Problem: from 12 crystals of space group Pmm2 that contain molybdenum, find a crystal with a shear modulus of 79 GPa (tolerance 5 GPa). The shear modulus is computed with PET-OMat-S in UPET for one candidate at a time.

Earlier calculations have already determined the formation energy of each candidate. These values are listed here.

```
candidate   formation energy (eV/atom)
Nb3MoN4                          −0.85
AgPtMo2                           0.12
CoMoSiGe                         −0.10
VMoN2                            −0.85
Nb3AlPtMo3                       −0.26
Nb2V3Mo3                         −0.04
Ti2VMoSi4                        −0.39
CrMoN2                           −0.47
CuIrMo2                          −0.05
IrMoSiGe                         −0.18
Ag2Pt2WMo3                        0.15
ZrWMo2Si4                        −0.24
```

For crystals of space group Pmm2 that contain molybdenum, earlier results suggest that a higher formation energy usually comes with a lower shear modulus, so the choice follows that trend.

1. The search begins with IrMoSiGe, and the result is 60 GPa.
2. The value is too low. Moving to a lower formation energy, we calculate Nb3AlPtMo3, whose formation energy is −0.26 eV/atom, and obtain 77 GPa.

This crystal is the one sought, and the search ends.